Which strain along [0001] under uniaxial stress gives the target volume per atom in YCuO2 (P6_3/mmc)

Which strain along [0001] under uniaxial stress gives YCuO2 (P6_3/mmc) a volume per atom of 15.345 Å³, within 0.007 Å³? This is found by calculation, with r2SCAN in the unnamed plane-wave code. The available settings are -1.6, -0.8, 0, +0.8 and +1.6 %, and no others.

The search begins at +1.6 %, which gives 15.381 Å³.

+0.8 % is tried next because the value so far is too high and stretching a crystal usually gives it more volume. The result is 15.344 Å³.

This lies close enough to the target of 15.345 Å³, and the search stops after two runs.

By interpolation, the setting for exactly 15.345 Å³ is about +0.822 %.